The task is to identify which of 9 films that contain oxygen has an electron affinity of 2.7 eV, within 0.2 eV. The electron affinity is calculated for one candidate at a time with PBE in SIESTA 5.4.2. Prior to these calculations, all structures were relaxed with PBEsol. The candidates and their band gap, as obtained in earlier calculations, are listed in the table below.

| candidate | crystal structure | film | band gap (eV) |
|---|---|---|---|
| ScTaO4(001) | C2/m | 19.5 Å | 3.41 |
| BaLa2ZrO6(001) | P2_1/c | 6.0 Å | 3.01 |
| HfTiO4(001) | P2_1 | 15.2 Å | 2.74 |
| Li2NbBiO6(11-20) | R-3 | 10.4 Å | 0.89 |
| Au2O3(010) | Fdd2 | 9.6 Å | 0.19 |
| AlGaO3(100) | C2/m | 17.5 Å | 3.17 |
| HfSnO4(100) | Cmmm | 10.2 Å | 1.12 |
| Ta2O5(010) | Pmmn | 19.5 Å | 0.85 |
| MgHgO2(11-20) | P3m1 | 6.7 Å | 1.57 |

Previous results for films that contain oxygen suggest that a larger band gap is mostly accompanied by a smaller electron affinity. The next candidate is chosen on this basis.

The search begins with HfTiO4(001). Its electron affinity is calculated as 1.2 eV. With the result too low, a candidate with a smaller band gap is selected, namely HfSnO4(100) at 1.12 eV. It yields 6.1 eV. Since the result exceeds the target, the next candidate should have a larger band gap. This is MgHgO2(11-20) (1.57 eV), which gives 4.1 eV. The search is closed without a match. Based on the results obtained and the rule used to guide the search, the desired crystal should have a band gap between 1.57 eV and 2.74 eV, but none of the remaining candidates falls in that range. The closest result was that of MgHgO2(11-20), at 4.1 eV.